# Finding the pressure that gives SrIBr (P4/nmm) a chosen band gap

The question here is at which pressure the band gap of SrIBr (P4/nmm) reaches 2.98 eV, within 0.01 eV. I answered it with PBE+D3 calculations in CP2K. Runs are possible only at the following settings: 0, 0.5, 1 and 1.5 GPa.

A first run is made at 1 GPa. It gives 3.05 eV. This value is too high. One run does not show which way to go. So a second run is made at 0 GPa. It gives 2.98 eV. This result is within the tolerance of the target. The search ends here.